### The maximum atomic spin moment of films that contain iron and the search for a target value

Goal: a maximum atomic spin moment of 1.90 μB ± 0.06 μB among 14 films that contain iron. Candidates are calculated one by one (PBEsol, VASP).

Density of states near the Fermi level for each candidate, from earlier calculations:

| candidate | crystal structure | film | DOS within 0.2 eV of the Fermi level (states/eV per atom) |
|---|---|---|---|
| Fe2CoNi(001) | Cmcm | 4.0 Å | 0.842 |
| FeNi3B2(110) | Fmm2 | 3.6 Å | 0.858 |
| LiLaFe2Si2(100) | – | 8 Å, Li at the surface | 0.811 |
| Fe2Co4Pd3(001) | – | 12 Å, Fe at the surface | 1.241 |
| Fe3NiSi2(010) | Amm2 | 3.9 Å | 0.659 |
| MnFe5(100) | C2/m | 3.4 Å | 1.437 |
| Fe2B(101) | I4/mcm | 8.0 Å | 0.802 |
| FeNi2Pt(110) | Pmmm | 8.4 Å | 1.099 |
| CrFeTe2(11-20) | P-3m1 | 4.0 Å | 1.318 |
| NaFe2Sb2(100) | I4/mmm | 3.5 Å | 0.494 |
| FeMoSi2(100) | P2_1 | 9.3 Å | 0.846 |
| FeB(110) | I4_1/amd | 5.1 Å | 0.702 |
| Fe3NiP2(100) | Pmn2_1 | 7.0 Å | 0.855 |
| FeNiB2(010) | P2_1/m | 6.0 Å | 0.608 |

Earlier results for films that contain iron show that those with a higher density of states near the Fermi level mostly have a larger maximum atomic spin moment. This guides the choice. CrFeTe2(11-20) comes first and yields 2.79 μB. The result is too high. FeNi3B2(110), with the lower density of states near the Fermi level of 0.858 states/eV per atom, follows and gives 2.46 μB. To come down, the search turns to a lower density of states near the Fermi level: FeNiB2(010) (density of states near the Fermi level 0.608 states/eV per atom) yields 1.27 μB. A straight line through the last two results puts the target at a density of states near the Fermi level of about 0.740 states/eV per atom. Nearest among those left is FeB(110) (0.702 states/eV per atom), which gives 1.90 μB. This matches 1.90 μB within the tolerance, so this crystal is the one looked for.